Which of the 9 crystals of space group P3m1 has a minimum direct gap of 1.439 eV? A result within 0.070 eV is accepted, and the minimum direct gap is obtained for each candidate separately from rSCAN calculations in GPAW 26.7.0.

Earlier calculations give the volume per atom of the candidates, which is tabulated below.

| candidate | volume per atom (Å³) |
|---|---|
| MgZnS2 | 21.02 |
| MgCdS2 | 23.94 |
| Al3AsP2 | 21.26 |
| InAlN2 | 12.88 |
| ZnHgS2 | 22.60 |
| AlInAs2 | 25.49 |
| HgPbS2 | 30.50 |
| MgHgS2 | 24.41 |
| AlBSbP | 19.43 |

The selection is guided by earlier results for crystals of space group P3m1, in which a larger volume per atom mostly accompanies a smaller minimum direct gap.

The first candidate chosen is HgPbS2. Its minimum direct gap is calculated as 1.177 eV. This is too low, so a crystal with a smaller volume per atom is taken next: AlInAs2, whose volume per atom is 25.49 Å³. It gives 1.052 eV. The rule of thumb is not followed by AlInAs2, whose result lies further from the target. Factors other than the volume per atom must therefore play a part, and the search is continued. Since the result falls short of the target, the next candidate should have a smaller volume per atom. ZnHgS2 is chosen (22.60 Å³), and 0.866 eV is obtained. The outcome for ZnHgS2 moves away from the target, so the volume per atom is seen to be an imperfect guide. The search is continued with the remaining candidates. A value below the target calls for a crystal with a smaller volume per atom. The choice falls on AlBSbP (19.43 Å³), which yields 1.430 eV. This result is within the tolerance of the target, so the search among the crystals is complete.